At what biaxial strain in the (110) plane is the volume per atom of SnO2 (rutile) equal to 11.6 Å³, within 0.1 Å³? PET-MAD-S 1.6 calculations in UPET give the answer. Runs are possible only at the following settings: -2.4, -1.2, 0, +1.2 and +2.4 %.

A run at 0 % yields 12.1 Å³. The value so far is too high. Since stretching a crystal usually gives it more volume, the next setting is -2.4 %. It gives 11.6 Å³. This is within the tolerance of the target, so the search ends.